Screening of crystals that contain sulfur for a given shear modulus

We screen 12 crystals that contain sulfur for a shear modulus of 45.6 GPa, with a tolerance of 2.0 GPa. Each calculation uses PBEsol in VASP 6.6.1 and treats a single candidate.

The following table lists the volume per atom of every candidate from earlier calculations.

```
candidate     structure  volume per atom (Å³)
SrCa2S3           P-3m1                 23.80
TiS             WC type                 14.32
CaAg2S2           P-3m1                 19.83
Be3Cd3Se5S         P3m1                 21.71
Mg4CdS5           I-4m2                 22.96
AlGaS3              R3c                 17.49
SiPbS4              I-4                 25.42
GaAgHg2S4         I-42m                 23.15
Sn2Pb2TeSe2S     P4/mmm                 28.08
Li2ScBiS4          C2/m                 19.13
YNbSN2            P-6m2                 14.53
LiBS2             I-42d                 14.49
```

Earlier results for crystals that contain sulfur show that a larger volume per atom mostly goes with a lower shear modulus. This trend guides the choice of candidates.

1. The search begins with YNbSN2. Its shear modulus is 66.2 GPa.
2. The value lies above the target, so we move to a larger volume per atom. AlGaS3 has 17.49 Å³ and gives 44.6 GPa.

This crystal is therefore the one sought, and the search ends.